At what pressure does the density of Ca2AuN (Heusler) reach 6.82 g/cm³, within 0.04 g/cm³? Calculations with r2SCAN in VASP answer this. The choice of setting is limited to 0, 2.5, 5, 7.5 and 10 GPa.

Starting at 7.5 GPa gives a value of 6.97 g/cm³. So far the result is too high. Since pressure raises the density, the search moves to 2.5 GPa. The value there is 6.60 g/cm³.

The next setting comes from a straight line through the last two runs, which gives about 5.5 GPa. The nearest available choice is 5 GPa. The run there gives 6.79 g/cm³. The result meets the target within the tolerance. No further runs are needed.